The task is to find, among 8 crystals that contain oxygen, a crystal whose volume per atom is 13.631 Å³, with a tolerance of 0.400 Å³. Each candidate is calculated in turn using PET-MAD-S 1.6+D3(BJ) in UPET 0.3.1. As a guide, the table below shows the mean atomic mass of each candidate, known beforehand.

```
candidate  structure  mean atomic mass (u)
LiMoBiO6        Imma                  45.3
Y2TaNbO8        C222                  48.3
SrRu2O6        P-31m                  42.9
ZrHfSe2O2       Pmm2                  76.6
LiO         P4_2/mnm                  11.5
Al3GaO6           Cm                  24.7
Bi2SeO5         Aem2                  72.1
LaIO          P4/nmm                  93.9
```

Among crystals that contain oxygen, a higher mean atomic mass has mostly gone together with a larger volume per atom in earlier results, and this is used to choose among the candidates.

Starting with ZrHfSe2O2, we obtain a volume per atom of 19.718 Å³. Since the value exceeds the target, the next candidate should have a lower mean atomic mass. This is LiMoBiO6, at 45.3 u, which yields 15.674 Å³. Assuming a straight line through the last two results gives an estimated mean atomic mass of 29.5 u. Of the candidates still open, Al3GaO6, with 24.7 u, is closest. It gives 9.606 Å³. The last two results, taken on a straight line, point to a mean atomic mass of about 38.4 u. We therefore take SrRu2O6, whose mean atomic mass of 42.9 u is nearest, and obtain 13.426 Å³. That matches the target, 13.631 Å³, and the search ends here.